## Finding the strain along [1-100] under uniaxial stress that gives LiNbS3 (R-3) a chosen band gap

At which strain along [1-100] under uniaxial stress does the band gap of LiNbS3 (R-3) reach 1.80 eV, within 0.01 eV? Calculations with HSE06@PBE in GPAW answer this. Structural relaxation had been done earlier, with PBEsol. The choice is limited to -1.5, -0.75, 0, +0.75 and +1.5 %, since these are the only settings at which runs can be made.

The first run, at 0 %, gives 1.87 eV. This lies above the target. To see which way the value moves, a second run is made at +1.5 %, which gives 1.89 eV.

The value moved away from the target, so the search turns to -1.5 %, on the other side, which gives 1.74 eV. The target falls between the values at -1.5 % and 0 %. A run at -0.75 %, between the two, gives 1.80 eV. The result lies within the tolerance, and the search stops here.

The runs described so far are gathered below, listed in the order in which they were performed.

```
strain (%)  band gap (eV)
0                    1.87
1.5                  1.89
-1.5                 1.74
-0.75                1.80
```